# Selecting from films with (010) faces that contain gold by work function

We look among 11 films with (010) faces that contain gold for one whose work function equals 4.53 eV to within 0.04 eV. Each candidate in turn receives a PBE calculation in the unnamed code.

The table below lists the mean nearest-neighbour distance for every candidate, taken from earlier calculations.

```
candidate          crystal structure                     film  mean nearest-neighbour distance (Å)
BaAu2PbO4(010)                  C2/m                    5.7 Å                               2.0779
CuAuSn8(010)                    C222                   18.3 Å                               2.7955
AuPtGe4Sn4(010)                    –  12 Å, Ge at the surface                               2.7599
In4AuPdSn4(010)                    –  12 Å, In at the surface                               2.8369
Ni2AgAu(010)                    C2/m                    5.5 Å                               2.5183
AuPdSn4Bi4(010)                    –  12 Å, Bi at the surface                               2.8764
AuPtSn8(010)                    C222                   11.8 Å                               2.8159
AuPtSn4Pb4(010)                    –  12 Å, Pb at the surface                               2.8461
In3Ag2Au3Pd4(010)               Imm2                    6.3 Å                               2.8277
InAu2Sb(010)                  P2_1/m                    8.6 Å                               2.8343
Sc2Nb2AgAu(010)                   Cm                    6.1 Å                               2.7408
```

The choice of the next candidate follows a trend seen in earlier results for films with (010) faces that contain gold: a larger mean nearest-neighbour distance mostly comes with a smaller work function. The first candidate is InAu2Sb(010), and its work function comes out as 4.21 eV. The value lies below the target. We therefore choose Ni2AgAu(010), with a smaller mean nearest-neighbour distance of 2.5183 Å, and obtain 4.53 eV. Here the result agrees with the target of 4.53 eV, which identifies this crystal as the one sought.